### Search among crystals that contain vanadium for a target formation energy

This search looked among 12 crystals that contain vanadium for one with a formation energy of -0.75 eV/atom, within 0.04 eV/atom, calculating one candidate after another with PBE+D3(BJ) in VASP.

The table below lists the mean nearest-neighbour distance of each candidate, taken from earlier calculations.

| candidate | structure | mean nearest-neighbour distance (Å) |
|---|---|---|
| NbV2ReS8 | P3m1 | 2.3845 |
| VAlSe4 | P2/m | 2.4827 |
| V4Se7S | P3m1 | 2.4530 |
| VSn2Se3S3 | P3m1 | 2.5716 |
| YVBr2N2 | R3m | 2.2496 |
| VBrClO | Imm2 | 2.1326 |
| VW3Te4S4 | P3m1 | 2.5053 |
| VWS4 | R3m | 2.3723 |
| VMoS4 | P-3m1 | 2.3687 |
| VOF3 | P2_1/c | 1.7135 |
| VInTe2Se2 | P-6m2 | 2.7354 |
| ZrHfV2S8 | C2/m | 2.4123 |

Among crystals that contain vanadium, earlier results had shown that the formation energy was mostly higher where the mean nearest-neighbour distance was larger. The candidates were picked with this in mind.

First, VOF3 was calculated: -2.59 eV/atom. The result was too low. Next came V4Se7S, with a larger mean nearest-neighbour distance of 2.4530 Å, which gave -0.73 eV/atom. This was the crystal that was sought, and the search stopped after two runs.